Finding a crystal with a chosen effective hole mass among crystals that contain germanium

Candidates are calculated one after another until one has an effective hole mass of 0.8 mₑ, within 0.1 mₑ. The pool holds 13 crystals that contain germanium. The method is r2SCAN+rVV10 in the unnamed plane-wave code.

The following table shows the band gap for each candidate. The values come from earlier calculations.

| candidate | structure | band gap (eV) |
|---|---|---|
| Ge2Sn2Se3S | Pm | 1.02 |
| Sc2Ge2Te4Se | Cm | 0.68 |
| Ge2SeS | P2_1/c | 1.13 |
| BaGeO3 | R32 | 1.41 |
| GeSe2 | P6_222 | 0.47 |
| GeSnPb6Se8 | Cm | 0.33 |
| Ge4SnTe4Se | R3m | 0.58 |
| Si3GeO8 | Cmmm | 4.96 |
| Ge2SnN4 | Imma | 1.23 |
| MgHfGe2O5 | P3m1 | 1.28 |
| HfTi2GeO8 | Pmm2 | 2.81 |
| Si3GeSn4O16 | Immm | 2.70 |
| Ge7SnS8 | Cm | 1.29 |

For crystals that contain germanium, the band gap and the effective hole mass tend to rise together. A larger band gap usually means a larger effective hole mass. The search uses this pattern.

For Ge4SnTe4Se, the first candidate, the effective hole mass is 0.2 mₑ. The value is too low. The search moves to a larger band gap. For MgHfGe2O5, with 1.28 eV, the result is 4.3 mₑ. The linear estimate from the last two results is a band gap of roughly 0.68 eV. Sc2Ge2Te4Se, with 0.68 eV, is the closest of those left, and its result is 0.2 mₑ. The last two results, joined by a straight line, suggest a band gap of about 0.77 eV. Among those left, Ge2Sn2Se3S (1.02 eV) is closest, and it gives 0.4 mₑ. The result falls short. Next comes Ge2SnN4, with a larger band gap of 1.23 eV. The calculation gives 0.7 mₑ. This crystal is the one that was looked for.